# Screening films that contain cadmium by electron affinity

We look for a crystal with an electron affinity of 5.399 eV, within 0.050 eV. There are 10 films that contain cadmium to choose from. Each candidate is calculated on its own, with LDA in CP2K. Structure relaxation was a separate step. It used another method, PBE. For each candidate, the band gap is known from earlier work. Here are the values.

```
candidate           crystal structure   film  band gap (eV)
Cd4HgS5(11-20)                    R3m  6.3 Å           1.41
K2CdSiSe4(100)                    I-4  3.8 Å           1.44
CdSnTe3(11-20)                    R3m  4.4 Å           1.02
MgCd3O4(010)                       Cm  7.1 Å           1.01
Cd2SnTe3(100)                  I4/mmm  4.4 Å           0.96
ZnCdSe2(11-20)                    R3m  4.2 Å           2.09
ZnCd3Se2S2(010)                    Cm  6.3 Å           1.56
Zn3CdO4(11-20)                   P3m1  8.4 Å           0.89
ZnCd2Hg2Te5(11-20)                R3m  9.3 Å           1.06
ZnCdHgS3(11-20)                  P3m1  4.1 Å           1.87
```

This rule holds for films that contain cadmium in earlier results: if the band gap is larger, the electron affinity is mostly smaller. It guides the search.

1. The first candidate is ZnCd3Se2S2(010). The calculation gives 4.337 eV.
2. Too low. We move to a smaller band gap and choose Zn3CdO4(11-20), whose band gap is 0.89 eV. The result is 5.368 eV.

So this crystal is the one we wanted. We stop.